We want the share of Ga replaced by In that brings the mean nearest-neighbour distance of AlGa5N6 (P31m) to 1.940 Å, give or take 0.006 Å. Calculations with PBEsol, run in VASP 6.6.1, are used to find it. For reference, the available settings are 0, 20, 60, 80 and 100 %, and no others.

First run at 100 %: 2.043 Å. Value too high on the first run, at the limit of the range. With only one side left to try, 80 % is the obvious next step. It returns 1.996 Å.

On a straight line through the last two results, the target would lie at about 56 %. The nearest setting to hand is 60 %. It gives 1.975 Å. By a linear estimate the target sits at about 27 %, so the next run is at the nearest available setting, 20 %. Result: 1.937 Å. That is near enough to 1.940 Å. Search finished after four runs.